The aim of this search is to find the biaxial strain in the (001) plane at which the mean nearest-neighbour distance of NbBi (I4_1md) reaches 2.894 Å, within 0.001 Å. Each run is a PW91 calculation in GPAW 26.7.0. The set of settings for which runs can be carried out is fixed to -1.6, -0.8, 0, +0.8 and +1.6 %.

Starting at 0 %, the calculation returns 2.887 Å. The current result is too low. Since stretching a crystal usually moves its atoms apart, the next setting is chosen on the side that corrects this, which is +1.6 %. It gives 2.902 Å. The last two results define a straight line that reaches the target at about +0.75 %. Since the closest setting available is +0.8 %, the next run uses it and gives 2.894 Å. The search is complete after three runs, because this value is within the tolerance.